**Solution: a crystal among crystals of four elements with a set band gap**

We search 14 crystals of four elements for a band gap of 0.4 eV, allowing 0.1 eV. The candidates are calculated one after another with HSE12s, using the unnamed plane-wave code. From earlier calculations we know the mean nearest-neighbour distance of each candidate. These values are collected below.

```
candidate	mean nearest-neighbour distance (Å)
CaCuAuSn2 (P2/m)	2.7653
Mg2GeSnSe6 (R3)	2.5838
Ga4CN2O (I-42m)	1.9465
YScAg2S4 (Cmm2)	2.5936
CdAu2GeTe4 (I-42m)	2.6826
CdAu2SnTe4 (I-42m)	2.7626
Ga2Cu2TeS3 (C2)	2.3474
Ga2Cu2Te3S (C2)	2.4409
Cu4SiGeTe6 (Cm)	2.5550
CdAu2SiTe4 (I-42m)	2.6308
AlGaCu2O4 (R-3m)	1.8743
SrYFe2O5 (P4/mmm)	2.0969
AlGaAu2O4 (R-3m)	1.9844
Mg2SiGeSe6 (R3)	2.4968
```

In crystals of four elements, as earlier results show, the band gap is mostly smaller where the mean nearest-neighbour distance is larger. This points to which candidate to take.

First, Ga4CN2O is calculated. The result is 2.9 eV. The result is above the target. We therefore turn to a crystal with a larger mean nearest-neighbour distance, namely CdAu2SiTe4 (2.6308 Å), and obtain 0.4 eV. This crystal meets the target of 0.4 eV within the tolerance, so it is the one we wanted.